Find, with PBE in VASP, the pressure that gives CaRuSeO2 (P4/mmm) a mean nearest-neighbour distance of 2.204 Å within 0.004 Å. The calculations can be run at 0, 5, 10 and 15 GPa and at no other setting.

Start at 15 GPa, which gives 2.183 Å. The current value is too low. As pressure usually brings the atoms closer together, 10 GPa is the setting to try next. It gives 2.204 Å. This lies within the tolerance. Done after two runs.